Selection by electron affinity from films with (11-20) faces

The search covers 9 films with (11-20) faces. Electron affinity is calculated successively with PBEsol in GPAW until a value within 0.030 eV of 4.647 eV is found.

Values of the band gap, known from earlier calculations, are:

| candidate | crystal structure | film | band gap (eV) |
|---|---|---|---|
| AlBiO3(11-20) | R3c | 10.7 Å | 2.14 |
| CdPbSe2(11-20) | R-3m | 6.2 Å | 0.22 |
| AlInP2(11-20) | P3m1 | 10.0 Å | 1.41 |
| Hf2CoCuGe2(11-20) | R3m | 4.1 Å | 0.16 |
| InAgS2(11-20) | P3m1 | 4.1 Å | 1.94 |
| Ga3SbAsP(11-20) | P3m1 | 8.1 Å | 0.86 |
| AlAgO2(11-20) | R-3m | 5.8 Å | 1.50 |
| Ga3Sb2P(11-20) | P3m1 | 6.3 Å | 0.15 |
| MgSiN2(11-20) | P3m1 | 7.7 Å | 1.74 |

In earlier results for films with (11-20) faces, band gap and electron affinity mostly move in opposite directions: a larger band gap means a smaller electron affinity. This informs which candidate is tried.

The search starts with Hf2CoCuGe2(11-20), which gives 3.934 eV.

The result falls short of the target. The next choice, Ga3Sb2P(11-20), has a smaller band gap of 0.15 eV and gives 4.652 eV.

Search complete: this crystal meets 4.647 eV.